The biaxial strain in the (111) plane is varied until the calculated strain normal to the plane of Ti3AlN (Pm-3m) comes within 0.3 % of −1.6 %. All runs use PET-OMAD-S in UPET 0.3.1. The setting can take only the values -3, -1.5, +1.5 and +3 %, and no others are available for calculation.

The initial run is made at −1.5 % and gives 1.6 %.

At this stage the result was too high. It is known that a crystal that is stretched in a plane usually gets thinner across it. Accordingly, the search moved to +1.5 %, where the calculated value was −1.5 %.

This result lies within the tolerance, and the search ended.